For C (single layer), the task is to find the biaxial strain in its plane at which the work function comes to 4.450 eV, give or take 0.010 eV. The runs were done with r2SCAN in VASP 6.6.1. One thing to be aware of is that the setting cannot be varied freely. Runs are possible at -1, 0, +1 and +2 % and at no other values.

Starting at +1 %, the value is 4.364 eV. That is too low, and one run alone does not tell which way to go, so the second run is at -1 %. It gives 4.184 eV. The last two points, joined by a straight line, hit the target at about +2.0 %. The nearest setting to that is +2 %, which comes out at 4.449 eV. Since this is within the tolerance, the search is finished, with three runs in total.